With PBE in CP2K 2026.2, 10 crystals that contain indium are calculated one at a time until a minimum direct gap within 0.08 eV of 0.63 eV is found. The candidates with their known mean atomic mass are as follows.

```
candidate  structure  mean atomic mass (u)
AlGa2InO6      P-3m1                 37.72
NbInO4          Cmmm                 45.29
GaIn2BiS6         R3                 70.07
Al3InN4           Pm                 31.47
YGa3InN5        Imm2                 48.29
ScAl4InN6         Cm                 29.31
In3Ru       P4_2/mnm                111.38
AlInO3            R3                 37.96
Li2YInO4       I-4m2                 35.20
ScAlIn2N4      I-42m                 44.70
```

The choice is guided by earlier results for crystals that contain indium: in most of them, a higher mean atomic mass is accompanied by a smaller minimum direct gap. First to be calculated is AlInO3, with 2.43 eV. Too high. Moving to a higher mean atomic mass, the search takes In3Ru, whose mean atomic mass is 111.38 u, and obtains 0.60 eV. This is the crystal that was sought, and the search ends.